At which share of Se replaced by S does the ionisation energy of HfSe2 (single layer) come to 5.840 eV, within 0.040 eV? This is determined here with PBE calculations carried out in VASP. The crystal structures were not relaxed with the method used for the properties but, in a preceding step, with PBEsol. Runs can be carried out only at 0, 25, 62.5, 87.5 and 100 %, so the answer has to be found among these settings.

The search begins at 25 %, where the result is 5.577 eV.

This is too low, and a single run does not show which way the setting should move, so a second run is made at 0 %. It gives 5.437 eV.

By a linear estimate from the two most recent runs, the target lies at about 72 %. The calculation at the nearest available setting, 62.5 %, gives 5.827 eV.

With this result the target of 5.840 eV is met within the tolerance, and the search ends.